For NaYS2 (R-3m), we search for the pressure that brings the lattice parameter a to 3.8756 Å within 0.0020 Å. Each run is an LDA calculation in GPAW. We can run the calculation at 0, 0.5, 1 and 2 GPa, and at no other setting.

We start at 0 GPa and obtain 3.8939 Å. The result so far is too high, and pressure usually shortens the lattice parameters. On that basis the search continues with 0.5 GPa, which returns 3.8849 Å.

A straight line through the last two runs reaches the target at about 1.02 GPa. The nearest available setting is 1 GPa, which gives 3.8765 Å. Since this is within the tolerance, we stop here.